**Debye temperature of CdS (zinc blende) as a function of share of Cd replaced by Mg**

The task is to determine the share of Cd replaced by Mg that brings the Debye temperature of CdS (zinc blende) to 213.00 K, allowing a deviation of 2.00 K. Each run is a PBEsol+D3(BJ) calculation in SIESTA 5.4.2. Consider only 0, 25, 50, 75 and 100 %, since runs at any other setting are not possible here.

Start with 25 %. The result is 217.95 K. Since the value is too high and one run does not fix the direction, a second point is taken at 0 %. It gives 211.76 K. The tolerance is satisfied, and the search is complete. Interpolated between the runs, the setting for exactly 213.00 K is about 5.0 %.